The aim is to find, among 10 crystals that contain titanium, one with a formation energy of −0.42 eV/atom, within 0.06 eV/atom. Candidates are calculated one at a time with PBEsol in VASP. For the candidates, earlier calculations provide the mean nearest-neighbour distance listed here.

| candidate | structure | mean nearest-neighbour distance (Å) |
|---|---|---|
| TiAl4Co6Mo | I4/mmm | 2.46 |
| TiNbCl6 | Fm-3m | 2.37 |
| TiRuSb | half-Heusler | 2.63 |
| TiTaCo12W2 | Amm2 | 2.49 |
| Ti2SiGe3 | Pc | 2.57 |
| Hf3Ti4N7 | C2/m | 2.14 |
| TiRhAs | half-Heusler | 2.52 |
| KTi2AlO6 | Pmm2 | 1.85 |
| TiTaVSi6 | P2 | 2.51 |
| Ti4CrAlN2 | P-6m2 | 2.23 |

Earlier results for crystals that contain titanium show that those with a larger mean nearest-neighbour distance mostly have a higher formation energy, and this guides the choice.

1. The search begins with TiTaCo12W2, which gives −0.21 eV/atom.
2. TiAl4Co6Mo follows, as its mean nearest-neighbour distance of 2.46 Å is smaller and the last result was too high. The result is −0.47 eV/atom.

With the target of −0.42 eV/atom met within the tolerance, this crystal is the one that was looked for.